Which strain along [100] under uniaxial stress gives Sc2GeTe2Se2 (I-4m2) a volume per atom of 26.99 Å³, to within 0.02 Å³? We find out by calculating with PBE in GPAW 26.7.0. Here the calculations cover 0, +0.75, +1.5 and +2.25 % and no other settings.

We begin with 0 %, which gives 26.69 Å³. Right now we are too low. Here the physics helps: stretching a crystal usually gives it more volume. That points us to +1.5 %, which gives 26.99 Å³. That is within the tolerance, so we stop here after two runs.